Calculations with PET-OMat-S in UPET 0.3.1 are used to determine the pressure at which the lattice parameter a of In2SbP (R3m) equals 4.3356 Å, within a tolerance of 0.0100 Å. Each run must use one of the following settings: 0, 2, 4 and 8 GPa.

A first calculation is made at 8 GPa. The result is 4.2462 Å. It is known that pressure usually shortens the lattice parameters. With the present value too low, the search therefore continues with 4 GPa, and the result is 4.3356 Å. The result falls within the tolerance, and the search stops after two runs.